Screening crystals that contain sodium for one particular elastic constant C12

The task is to find, among 15 crystals that contain sodium, one with an elastic constant C12 of 18.4 GPa, give or take 3.0 GPa. Each candidate is calculated in turn with r2SCAN in the unnamed code.

Earlier calculations already give the formation energy of each candidate. The table below lists them.

```
candidate     structure  formation energy (eV/atom)
RbNaSe     half-Heusler                      −1.151
NaLiTe           P4/nmm                      −1.175
Na6BiSb           P-6m2                      −0.538
NaAgTe           P4/nmm                      −0.658
Na3P          ReO3 type                      −0.321
NaTaO3              R3c                      −2.894
NaLiNb2O6            R3                      −2.746
KNa2AgO2           I4mm                      −1.105
NaNbO3              R3c                      −2.742
KNaTa2O6         P4/mmm                      −2.899
Na3CuI4           P-43m                      −1.191
KNaAl2Te4          I422                      −0.888
KNa2AuO2           I4mm                      −1.188
Na4LiH5          I4/mmm                      −0.294
Cs2NaMoF6         Fm-3m                      −2.949
```

For crystals that contain sodium, the formation energy and the elastic constant C12 tend to move in opposite directions. Earlier results show that a higher formation energy mostly means a lower elastic constant C12. The search follows that hint.

1. Starting with Na4LiH5, we get 6.2 GPa.
2. That is too low, so the next candidate should have a lower formation energy. The choice is Na6BiSb, whose formation energy is −0.538 eV/atom. It gives 14.2 GPa.
3. Drawing a straight line through the last two results suggests a formation energy of about −0.666 eV/atom. Next is NaAgTe, which comes nearest with −0.658 eV/atom. It returns 10.1 GPa.
4. The guide misleads here. The result for NaAgTe moved away from the target, showing that the formation energy is not everything. We keep going. As the result falls short of the target, the next candidate should have a lower formation energy. KNaAl2Te4, with −0.888 eV/atom, gives 18.4 GPa.

That result is close enough to the target of 18.4 GPa. The search ends with this crystal.